**In6As5P (Pm): finding the share of In replaced by Al that gives the wanted formation energy**

I want to know at which share of In replaced by Al the formation energy of In6As5P (Pm) reaches -0.653 eV/atom, within 0.010 eV/atom. I answer this with r2SCAN calculations in VASP. The available runs cover 0, 16.7, 66.7, 83.3 and 100 % and nothing in between.

Starting at 83.3 %, I obtain -0.591 eV/atom.

Since the result is too high and one point gives no direction, I add a run at 100 %. It gives -0.648 eV/atom.

This result meets the target within the tolerance, and two runs were enough.